The aim is to find the thickness of a film with (001) faces at which the mean nearest-neighbour distance of NaBr (rock salt) reaches 2.9103 Å, within 0.0007 Å. This is determined by a series of PET-MAD-S 1.6+D3(BJ) calculations in UPET. Calculations are available only at the following settings: 5.9, 8.9, 11.8 and 14.8 Å.

The first run, at 11.8 Å, gives 2.9215 Å.

As the result exceeds the target and its dependence on the setting is not yet known, a second point is taken at 5.9 Å, which gives 2.9104 Å. This agrees with the target of 2.9103 Å within the tolerance, and the search ends after two runs.